At what share of Pt replaced by Sn is the volume per atom of Pt4Te2Se3S3 (Pm) equal to 26.329 Å³, within 0.300 Å³? PBEsol calculations in VASP give the answer. Calculations can be done at 0, 25, 50, 75 and 100 % and at no other setting.

First run: 0 %, result 20.518 Å³. Starting at the extreme setting left a value that is too low. Every remaining setting lies on one side. The next run uses 50 % and gives 23.405 Å³. Right direction, too short a step. The next run goes on to 100 % and gives 26.262 Å³. Close enough to the target. Search finished after three runs.